Question: at which biaxial strain in the (0001) plane does the density of KLiTa2O6 (R3) reach 6.930 g/cm³, within 0.020 g/cm³? We answer this with r2SCAN calculations in the unnamed code. Runs can be done at -1.5, -0.75, 0, +0.75 and +1.5 % and nowhere else. Any answer has to come from one of these settings.

We start at 0 %. The result is 6.765 g/cm³. The search stands at a value that is too low. It is known that stretching a crystal usually lowers its density. Following that, the next setting is -1.5 %. It gives 6.939 g/cm³.

This matches 6.930 g/cm³ within the tolerance. No further runs are needed. An interpolation between runs places the exact value of 6.930 g/cm³ at about -1.422 %.